### Matching a target maximum zone-centre phonon frequency without LO shift within a set of crystals of the WC type

Here we search for a maximum zone-centre phonon frequency without LO shift of 321.4 cm⁻¹, within 8.0 cm⁻¹, among 13 crystals of the WC type. Candidates are calculated one at a time with r2SCAN in the unnamed code.

For every candidate, the mean atomic mass is known in advance. Here are the values:

```
candidate  mean atomic mass (u)
AlCu                       45.3
InHg                      157.7
NbC                        52.5
NbP                        61.9
AlAg                       67.4
MgRu                       62.7
MgZn                       44.8
AuRu                      149.0
HfSe                      128.7
AlRh                       64.9
LiPd                       56.7
TiSe                       63.4
CuPt                      129.3
```

Among crystals of the WC type, earlier results show the maximum zone-centre phonon frequency without LO shift mostly falling as the mean atomic mass rises: a higher mean atomic mass usually means a lower maximum zone-centre phonon frequency without LO shift. This guides the search. The first candidate is NbC, and its maximum zone-centre phonon frequency without LO shift comes out as 496.3 cm⁻¹. That is too high, so the next candidate should have a higher mean atomic mass: HfSe, with 128.7 u. It gives 215.1 cm⁻¹. Too low. Next is AlAg, whose mean atomic mass is lower, at 67.4 u. Its result is 259.6 cm⁻¹. We need a higher result, which points to a lower mean atomic mass. LiPd, with 56.7 u, gives 396.4 cm⁻¹. Drawing a straight line through the last two points, we expect the target at a mean atomic mass of about 62.6 u. We pick MgRu, whose mean atomic mass of 62.7 u is nearest, and get 326.0 cm⁻¹. The result is within the tolerance, and this crystal is the one the search was after.